Target for Sb2Te3 (R-3m): a transverse strain of 0.50 %, within 0.07 %. I vary the strain along [1-100] under uniaxial stress and calculate each setting with SCAN+rVV10 in VASP 6.6.1. The settings available to me are -1.6, -0.8, +0.8 and +1.6 %, and no others.

Starting point: +0.8 %, giving -0.30 %. The last result is too low, and a crystal that is stretched in one direction usually shrinks across it. I therefore chose -0.8 % as the next setting. Result: 0.29 %. Taking the last two points as a straight line puts the target at roughly -1.37 %, so I go to -1.6 %, the nearest setting. It gives 0.62 %. Between -1.6 % and -0.8 % there is no further setting to try. Their results bracket 0.50 %, but neither falls within the tolerance. I note -1.6 % as the closest, with 0.62 %, and a linear estimate of about -1.31 % for where 0.50 % would be reached.

Below is each run from the steps above, kept in the order I carried them out.

| strain (%) | transverse strain (%) |
|---|---|
| 0.8 | -0.30 |
| -0.8 | 0.29 |
| -1.6 | 0.62 |